**Finding the strain along [100] under uniaxial stress at which Hf2Ti6CN3 (C2/m) reaches a target mean nearest-neighbour distance**

We want a mean nearest-neighbour distance of 2.088 Å for Hf2Ti6CN3 (C2/m), within 0.001 Å. The setting to change is the strain along [100] under uniaxial stress. All runs are PBEsol calculations in VASP. We can only run the calculation at -4.5, -3, -1.5 and 0 %. No other settings are available.

At 0 %, the first run gives 2.101 Å. The last run gives a value that is too high. The next setting follows from the fact that stretching a crystal usually moves its atoms apart. It is -1.5 %, and it gives 2.095 Å.

By a straight line through the last two runs, the target lies near -3.3 %. The nearest setting is -3 %. It yields 2.091 Å. The linear estimate from the last two runs is about -4.1 %. The closest setting we can use is -4.5 %. There the result is 2.088 Å. This meets the target. The search is over after four runs.

The next table gives every run from this text, from first to last.

| strain (%) | mean nearest-neighbour distance (Å) |
|---|---|
| 0 | 2.101 |
| -1.5 | 2.095 |
| -3 | 2.091 |
| -4.5 | 2.088 |